Searching crystals that contain indium for a chosen transverse speed of sound

A transverse speed of sound of 1.6 km/s, within 0.1 km/s, is wanted from one of 14 crystals that contain indium. Calculations with PET-OMAD-S in UPET test the candidates one after another. The table below shows the mean nearest-neighbour distance of each candidate, as found in earlier calculations.

\begin{tabular}{lrr}
\hline
candidate & structure & mean nearest-neighbour distance (Å) \\
\hline
Mg2VInO6 & Cc & 1.899 \\
Na3Sc2InS6 & C2/m & 2.652 \\
GaInTeS & Pmn2\_1 & 2.594 \\
Al3InN4 & I4/mmm & 2.045 \\
InMo3S3 & P6\_3/m & 2.555 \\
Ga3In3As2N4 & P3m1 & 2.169 \\
YSc2In2N5 & Cmcm & 2.263 \\
GaInN2 & P-4m2 & 2.016 \\
Al2Ga3InN6 & R3 & 1.931 \\
InBAsN & R3m & 1.832 \\
Al3In2As5 & R3m & 2.489 \\
Al3GaIn8P12 & P1 & 2.439 \\
Zr4AlInN2 & P-6m2 & 2.445 \\
AgInTe2 & I-42d & 2.768 \\
\hline
\end{tabular}

Earlier results on crystals that contain indium show mean nearest-neighbour distance and transverse speed of sound moving in opposite directions in most cases. So a larger mean nearest-neighbour distance points to a lower transverse speed of sound. First comes Al3In2As5, with a result of 2.5 km/s. The value is too high. Next comes AgInTe2, whose mean nearest-neighbour distance is larger, at 2.768 Å. It gives 1.6 km/s. The target was 1.6 km/s, and this crystal meets it. We stop after two runs.